For FeCo (CsCl type), the share of Co replaced by Mn is sought at which the net spin moment per atom equals 1.50 μB within 0.04 μB. The search uses PBEsol as implemented in GPAW. Runs may be carried out at 0, 33.3, 66.7 and 100 %, and at no other settings.

A first calculation at 66.7 % returns 1.73 μB.
The value is too high. With only one point there is no indication of direction, so a second run follows at 0 %, giving 2.22 μB.
The last two points, joined by a straight line, meet the target at around 98 %. Taking the nearest available setting, 100 %, the result is 1.50 μB.
This is within tolerance of the target, so the search ends here.